Which of 12 crystals that contain lead has a minimum direct gap of 0.50 eV, within 0.10 eV? The minimum direct gap is calculated with PBEsol in ABINIT 10.8.3, one candidate at a time. The geometries used here were relaxed with PBE first. The following table gives the mean atomic mass, known in advance, for all candidates:

```
candidate      structure  mean atomic mass (u)
HfSn2Pb3O9        P4/mmm                    79
PbZrO3              Amm2                    69
Zn4PbS5            I-4m2                    63
PbTe           rock salt                   167
Pb3Se2S             Immm                   135
PbTe         zinc blende                   167
Hg2Pb2Te3Se           Cm                   160
ZrHfPb2O6            R3m                    78
CaZr2PbO6         P4/mmm                    53
HfAl2PbO6           Imm2                    54
NbAlPb2O6         P4/mmm                    63
SrSn2PbO6          I-42m                    63
```

Earlier results for crystals that contain lead show that a higher mean atomic mass mostly goes with a smaller minimum direct gap. This guides the choice among these candidates.

The search begins with HfSn2Pb3O9. The result is 2.07 eV. Since the result is too high, the next choice is Hg2Pb2Te3Se, with a higher mean atomic mass of 160 u. The calculation gives 0.56 eV. Its result meets the target of 0.50 eV. This crystal is the answer.